# Which of the crystals of space group P3m1 that contain oxygen has the wanted density?

Which of 12 crystals of space group P3m1 that contain oxygen has a density of 4.4 g/cm³, within 0.2 g/cm³? We calculate the density with PBE in GPAW, one candidate at a time.

The following table shows the known mean atomic mass of each candidate.

| candidate | mean atomic mass (u) |
|---|---|
| LuYO3 | 62 |
| Mg2ZnCdO4 | 36 |
| ZrHfGeO6 | 49 |
| LaTiO3 | 47 |
| MgGeO2 | 32 |
| SnC3O8 | 24 |
| ZnCdO2 | 52 |
| SrCeO3 | 55 |
| ZrHfTaO6 | 61 |
| CdCu2O3 | 48 |
| YScO3 | 36 |
| Zn2GeO3 | 42 |

For crystals of space group P3m1 that contain oxygen, a higher mean atomic mass has mostly gone together with a higher density in earlier results, and this helps us decide which candidate to try.

The search starts with LuYO3, which gives 7.7 g/cm³.

That is too high. Moving to a lower mean atomic mass, we take LaTiO3, whose mean atomic mass is 47 u. Its result is 5.8 g/cm³.

The value lies above the target. We therefore choose a crystal with a lower mean atomic mass, namely Mg2ZnCdO4 (36 u), which gives 4.5 g/cm³.

That is close enough to 4.4 g/cm³, and the search among the crystals is complete.